At which biaxial strain in the (001) plane does the minimum optical phonon frequency of LaH2 (fluorite) come to 795.12 cm⁻¹, within 2.00 cm⁻¹? I settle this with r2SCAN calculations in the unnamed code. My calculations are restricted to the settings 0, +1, +2 and +3 %, so I cannot evaluate any value in between.

Run 1 is at 0 %. It gives 807.30 cm⁻¹. I began at the extreme setting of the range. That result was above the target, which leaves only the settings on one side. With +2 % I get 783.68 cm⁻¹. I estimate the target at about +1.0 % with a straight line through the previous two runs. Running at +1 %, the nearest setting, I obtain 796.40 cm⁻¹. This meets the target of 795.12 cm⁻¹: at +1 %, the value is 796.40 cm⁻¹. The search took three runs.